**Finding a crystal with a given shear modulus among crystals of space group R3m that contain phosphorus**

Goal: a shear modulus of 21.0 GPa, within 0.9 GPa. Candidates: 9 crystals of space group R3m that contain phosphorus. Method: PET-OMat-S in UPET, one candidate per run.

We already have the mean nearest-neighbour distance of each candidate from earlier calculations. They are listed below.

| candidate | mean nearest-neighbour distance (Å) |
|---|---|
| In4CdP4Se | 2.579 |
| Al3In4As4P3 | 2.491 |
| In2SbP | 2.659 |
| Ga5SbAs3P | 2.479 |
| AlB4P4N | 1.888 |
| ZnAlPS | 2.337 |
| Ga7P5N2 | 2.211 |
| In4AsP2N | 2.450 |
| Cr3PO7 | 1.753 |

We choose by mean nearest-neighbour distance. For crystals of space group R3m that contain phosphorus, a larger mean nearest-neighbour distance has mostly gone with a lower shear modulus.

First candidate: Al3In4As4P3. Result: 32.7 GPa.

Above the target. The next candidate, In4CdP4Se, has a larger mean nearest-neighbour distance of 2.579 Å. It gives 27.3 GPa.

That is too high. So a crystal with a larger mean nearest-neighbour distance is next: In2SbP, with 2.659 Å. It gives 20.6 GPa.

This crystal fits. The search stops here.